## A crystal with the wanted formation energy among crystals that contain scandium

Here is how I searched 16 crystals that contain scandium for a formation energy of -1.023 eV/atom, within 0.090 eV/atom. The runs used SevenNet-0 in SevenNet, one candidate at a time. Below is what earlier calculations give for the mean nearest-neighbour distance of each candidate.

| candidate | mean nearest-neighbour distance (Å) |
|---|---|
| ScCuSi (P-62m) | 2.566 |
| LiSc2Ru (Heusler) | 2.835 |
| ScInO3 (P2/m) | 2.101 |
| ScGaO3 (R32) | 2.017 |
| KScSn2O6 (Pmm2) | 2.100 |
| ScAgGe2O6 (R-3) | 2.011 |
| Sc3In2N5 (R-3m) | 2.273 |
| MgScB4 (Pmmm) | 2.021 |
| ScAl2InO6 (P-3m1) | 1.939 |
| Sc3InBN5 (R3m) | 2.150 |
| ScInO3 (R3c) | 2.099 |
| Sc4S3O3 (P2/m) | 2.258 |
| YScAl2N4 (Fmmm) | 2.125 |
| ScInCu2O4 (C2/m) | 1.929 |
| ScIn3O6 (R32) | 2.131 |
| YScNb2O8 (P2) | 1.982 |

The choice follows a trend seen for crystals that contain scandium: where the mean nearest-neighbour distance is larger, the formation energy is mostly higher too. The first run was for ScInCu2O4. It gave a formation energy of -1.788 eV/atom. The value was too low, so the next candidate needed a larger mean nearest-neighbour distance. ScIn3O6 has 2.131 Å. Its result was -2.076 eV/atom. ScIn3O6 went the wrong way, despite the rule of thumb. Mean nearest-neighbour distance clearly isn't the whole story. The search continued. With the result too low, Sc3In2N5 follows, having a larger mean nearest-neighbour distance of 2.273 Å. It gives -1.063 eV/atom. That matches -1.023 eV/atom within the tolerance. This is the one. It took three runs.